Finding the strain along a shortest lattice vector under uniaxial stress at which NaSbTeSe (single layer) reaches a target film height

Calculations with PBEsol in Quantum ESPRESSO 7.5 are used to find the strain along a shortest lattice vector under uniaxial stress at which the film height of NaSbTeSe (single layer) equals 9.595 Å within 0.004 Å. The choice is limited to -2.4, -1.2, 0, +1.2 and +2.4 %, since calculations are possible at these settings and at no others.

The first run, at 0 %, gives 9.549 Å. That lies below the target. To find the direction, a second run is made at -1.2 %, and it gives 9.571 Å.

A straight line through the last two runs reaches the target at about -2.5 %. The nearest available setting, -2.4 %, gives 9.593 Å. That result is within the tolerance, and the search stops after three runs.

The following table gathers these runs in the order in which they were made.

| strain (%) | height (Å) |
|---|---|
| 0 | 9.549 |
| -1.2 | 9.571 |
| -2.4 | 9.593 |